At what share of Al replaced by Ag does the volume per atom of Al (fcc) reach 16.616 Å³, within 0.020 Å³? Calculations with EAM in LAMMPS 22 Jul 2025 answer this question. Calculations can be run only at the settings 0, 25, 50, 75 and 100 %.

A first calculation at 75 % gives 16.863 Å³. The result lies above the target. A single run cannot reveal the trend, so the next run is at 100 %. The value there is 17.102 Å³. The last two runs define a straight line. It meets the target at roughly 49 %, so the next run is at 50 %. The value is 16.738 Å³. By a linear estimate, the target lies at about 33 %. The closest setting we can use is 25 %, which gives 16.697 Å³. A further step in the same direction is needed. The run at 0 % gives 16.610 Å³. The result falls within the tolerance around the target. The search is complete after five runs.